Goal: find the pressure at which the volume per atom of SiO2 (P3_121) reaches 12.0 Å³, within 0.1 Å³. Calculations with LAK in VASP answer this. We can run at 0, 2, 4 and 8 GPa, nothing in between.

Starting at 4 GPa: 11.6 Å³.

Next run: 2 GPa, chosen because the value is too low and pressure lowers the volume per atom. It gives 12.0 Å³. This is within the tolerance, so the search ends.